Zn2SeS (P-4m2): setting the mean nearest-neighbour distance by varying the biaxial strain in the (001) plane

The aim is to find the biaxial strain in the (001) plane that brings the mean nearest-neighbour distance of Zn2SeS (P-4m2) to 2.369 Å, with a tolerance of 0.002 Å. Runs were done with PET-OMAD-S in UPET 0.3.1. Apart from 0, +1.5, +3 and +4.5 %, no settings are accessible to the runs.

The initial run was done at 0 % and yields 2.359 Å. The value so far is too low. Since stretching a crystal usually moves its atoms apart, the next run uses +3 %, which gives 2.380 Å.

A linear estimate from the last two runs puts the target at about +1.4 %. The closest setting available, +1.5 %, was used and gives 2.369 Å. That lies within the tolerance, and no further runs were needed.